## Biaxial strain in the (010) plane and the volume per atom of Zn2Al3InO8 (Cm)

Calculations with PBE in the unnamed code are used to determine the biaxial strain in the (010) plane at which Zn2Al3InO8 (Cm) has a volume per atom of 10.47 Å³, within 0.02 Å³. Runs can be carried out at -4.5, -3, -1.5 and 0 %, and at no other settings.

A first calculation is made at 0 % and gives 10.78 Å³. It is known that stretching a crystal usually gives it more volume. With the current value too high, the search therefore continues at -1.5 %, where the result is 10.62 Å³. The last two runs, joined by a straight line, point to roughly -2.9 %. Since -3 % is the nearest setting available, it is calculated next and gives 10.47 Å³. With this value inside the tolerance, no further runs are needed.